At which pressure does the maximum zone-centre phonon frequency without LO shift of Ba2ZrSnO6 (Fm-3m) reach 782.07 cm⁻¹, within 2.00 cm⁻¹? PBEsol calculations in VASP answer this. The set of possible settings consists of 0, 1.5, 3 and 4.5 GPa and nothing in between.

At 0 GPa, the first calculation yields 771.55 cm⁻¹. The first run uses the extreme setting and gives a value that is too low. Only settings on one side remain, so the search moves to 3 GPa, which gives 794.18 cm⁻¹. Through the last two results, a straight line hits the target near 1.4 GPa. At 1.5 GPa, the nearest setting we can use, we get 782.75 cm⁻¹. This matches the target 782.07 cm⁻¹ within the tolerance, so no further run is needed. The search uses three runs.